We looked for the biaxial strain in the (0001) plane at which the minimum direct gap of MgCdSn2O6 (R3) comes to 1.90 eV, give or take 0.01 eV. All runs were done with PBEsol in GPAW. The available runs cover -1, -0.5, 0, +0.5 and +1 %, and nothing in between or beyond.

At +1 %, the first result is 1.73 eV. At the end of the range, the first run gave a value that is too low. That leaves settings on one side only. Next is 0 %, which gives 1.82 eV.

From the last two runs, a linear estimate gives roughly -0.89 %. The next run is at -1 %, the nearest available, and gives 1.90 eV. It is within the tolerance, so the search is done after three runs.